## Screening crystals that contain phosphorus for one particular band gap

Here are 9 crystals that contain phosphorus. We want one whose band gap comes to 1.83 eV, within 0.08 eV. Candidates are calculated one after another with r2SCAN in GPAW 26.7.0. A separate method, LDA, was used to relax the structures first.

Each candidate comes with a known mean atomic mass:

```
candidate	structure	mean atomic mass (u)
GaP	NiAs type	50
CsZnBAsPO8	P1	34
Al4GaP5	Imm2	33
InP	wurtzite	73
Ga2AsP	R3m	61
TaWMoAsP2	Cm	100
GaIn5P6	Pm	69
GaP	zinc blende	50
Ga4Sb2PN	I-4	71
```

Past calculations on crystals that contain phosphorus point to a trend. A higher mean atomic mass mostly comes with a smaller band gap. This guides the choice of candidates.

We start with Ga4Sb2PN. The calculation gives 0.77 eV. This is below the target. A candidate with a lower mean atomic mass should help, and GaP (NiAs type) has one, at 50 u. Its result is 0.00 eV. With GaP (NiAs type), the value went the wrong way. The mean atomic mass clearly does not tell the whole story. We continue. We need a higher value, so we move to a lower mean atomic mass. Al4GaP5 has 33 u and gives 1.89 eV. This crystal matches 1.83 eV closely enough. The search is over.